The question was at which biaxial strain in the (0001) plane the density of NbAu2 (P6/mmm) would come to 14.91 g/cm³, with a tolerance of 0.04 g/cm³. Calculations with r2SCAN in VASP 6.6.1 were used to answer it. The available settings were 0, +1, +2 and +3 %, and no runs were made at other values.

At 0 %, the first calculation gave 15.64 g/cm³. The result was too high, and it is known that stretching a crystal usually lowers its density. The search therefore moved to +2 %, which gave 15.16 g/cm³. Drawing a straight line through the last two results gave about +3.0 % for the target. The run at +3 %, the nearest possible setting, gave 14.92 g/cm³. That result was close enough to 14.91 g/cm³, so the search stopped after three runs.

Each run described above appears in the table that follows, in the order in which it was carried out.

| strain (%) | density (g/cm³) |
|---|---|
| 0 | 15.64 |
| 2 | 15.16 |
| 3 | 14.92 |